# Using the share of Mg replaced by Cd to reach a given mean nearest-neighbour distance for KMgF3 (cubic perovskite)

At what share of Mg replaced by Cd does the mean nearest-neighbour distance of KMgF3 (cubic perovskite) reach 2.207 Å, to within 0.020 Å? We answer this with calculations using r2SCAN in VASP 6.6.1. The set of available settings is limited to 0, 33.3, 66.7 and 100 %.

We start at 66.7 %, which gives 2.249 Å.

This lies above the target, and one point alone does not tell us which way to move. At 0 % we obtain 2.150 Å.

A straight line through the last two runs reaches the target at about 38 %. The nearest available setting is 33.3 %, which gives 2.172 Å.

Although 2.207 Å falls between the results for 33.3 % and 66.7 %, neither is close enough, and there is no setting between them to try. We therefore report 33.3 %, at 2.172 Å, as the closest. Interpolating linearly between the two suggests the target would be reached at about 48 %.